Working out the share of Ge replaced by Si needed for a given electronic permittivity in ZnGeN2 (P2_1/c)

What we set out to find was the share of Ge replaced by Si that brought the electronic permittivity of ZnGeN2 (P2_1/c) to 5.539 within 0.050, using PBE calculations in the unnamed plane-wave code. Only the settings 0, 25, 50, 75 and 100 % are admissible for the calculations.

We opened with a run at 25 %. It returned 5.660.

The value so far was too high. One point could not tell us the direction, so a second run at 75 % was needed, and it gave 5.177.

We had the target bracketed by 25 % and 75 %, so we picked 50 % from the range between them and got 5.394.

No available setting gave a result within the tolerance of the target. The two neighbours 25 % and 50 % straddled 5.539, and 25 % was the closer of them, with 5.660. A straight line through both results crossed the target near 36 %.

All of the runs from above are collected in the table below, first to last.

```
share replaced (%)  electronic relative permittivity
25                                             5.660
75                                             5.177
50                                             5.394
```